# Finding the biaxial strain in the (0001) plane that gives HfMoTe3Se (P3m1) a desired density of states near the Fermi level

Calculations with PBE in CP2K are used to determine the biaxial strain in the (0001) plane at which HfMoTe3Se (P3m1) reaches a density of states near the Fermi level of 0.226 states/eV per atom, allowing a deviation of 0.006 states/eV per atom. Before these calculations were carried out, the crystal structures had been relaxed with a different method, rev-vdW-DF2. Calculations are available only at -1, 0, +1 and +2 %, so the answer can be given only in terms of these settings.

Starting at 0 %, the first run returns 0.294 states/eV per atom. With the value too high and only one point available, it is unclear which way the setting should move, so a further run is made at +1 %, where the result is 0.248 states/eV per atom. Continuing in the same direction, since the last step did not go far enough, the next run at +2 % gives 0.227 states/eV per atom. The result is thus within the tolerance, which concludes the search after three runs.